**Finding the biaxial strain in the (001) plane for a target density in HfNiGe (half-Heusler)**

This search concerns HfNiGe (half-Heusler) and its density. The target is 10.313 g/cm³, with a tolerance of 0.030 g/cm³. The setting to vary is the biaxial strain in the (001) plane, and the runs use PBEsol in GPAW. We can run calculations at the following settings only: -2, -1, 0, +1 and +2 %.

The first setting tried is 0 %. The calculation gives 10.564 g/cm³. The current value is too high. From physics, stretching a crystal usually lowers its density. The search therefore moves to +2 %. This run gives 10.297 g/cm³. The result lies within the tolerance. The search took two runs in total.